TiWO5 (I4mm): matching a target density by adjusting the pressure

Using the unnamed code with PBE, we search for the pressure at which TiWO5 (I4mm) has a density of 4.44 g/cm³, to within 0.02 g/cm³. Runs can be done at 0, 3, 6, 9 and 12 GPa, but not at any setting in between or beyond.

We start at 0 GPa and get 4.18 g/cm³.

The current result is too low. Given that pressure raises the density, the setting 6 GPa is the sensible next step, and it yields 4.38 g/cm³.

A linear estimate from the last two runs points to about 7.8 GPa. We use 9 GPa, the nearest setting we can run, and obtain 4.48 g/cm³.

We stop here without a hit. The results for 6 GPa and 9 GPa bracket 4.44 g/cm³, and no setting lies between these two. Neither is within the tolerance. The closer one is 9 GPa, giving 4.48 g/cm³, and a straight-line estimate puts the target at about 7.8 GPa.